The task is to find, among 14 crystals of space group Pm-3m, a crystal with a bulk modulus of 273.5 GPa, give or take 8.0 GPa. We compute the candidates one by one with SevenNet-l3i5 in SevenNet. Here is the volume per atom of each candidate, taken from earlier calculations.

| candidate | volume per atom (Å³) |
|---|---|
| MgCd3O4 | 12.91 |
| MgZn3Se4 | 19.82 |
| VFe3N | 10.16 |
| GaW3C | 14.45 |
| Cd3SiO | 19.01 |
| TiV3N4 | 9.01 |
| NdNi3C | 12.90 |
| La3ZrO | 26.27 |
| Bi | 35.18 |
| Hf3VN4 | 11.26 |
| Sc3CuO | 16.17 |
| Y4PTe3 | 27.83 |
| Hf3TiN4 | 11.25 |
| VCo3N | 10.20 |

Earlier results for crystals of space group Pm-3m show that a larger volume per atom mostly goes with a lower bulk modulus. This guides the choice.

First candidate: La3ZrO, with 62.3 GPa. Since the result is too low, the next candidate has a smaller volume per atom: VFe3N, at 10.16 Å³, giving 151.3 GPa. That falls short. A smaller volume per atom should help, so we take TiV3N4 with 9.01 Å³. It yields 273.3 GPa. This is the crystal we wanted. We stop here.